We looked for a crystal with a minimum direct gap of 2.47 eV, give or take 0.10 eV, among 12 crystals that contain aluminium. Candidates were calculated one by one with AM05 in VASP 6.6.1.

The table below gives the known mean atomic mass of each candidate.

```
candidate         structure  mean atomic mass (u)
AlN                wurtzite                 20.49
AlBiO3     cubic perovskite                 56.79
AlGaBN3                P3m1                 24.92
Y2Sc3AlN6                Cm                 35.31
AlGa2As3               Imm2                 65.20
Sc3Al2N5               R-3m                 25.89
YV2AlO8                 I-4                 28.81
AlInO3                  R3c                 37.96
AlGaAu2S4               I-4                 77.36
Al4C3                  R-3m                 20.57
ScAlN2                 P3m1                 24.99
GaAlAs2                  Cm                 61.64
```

For crystals that contain aluminium, earlier results point to a rule: a higher mean atomic mass usually means a smaller minimum direct gap. That guides the choice of candidates.

We start with ScAlN2, which gives 3.24 eV. The result is above the target, so the next candidate should have a higher mean atomic mass. AlInO3, with 37.96 u, comes out at 2.47 eV. That fits, so the search stops with this crystal.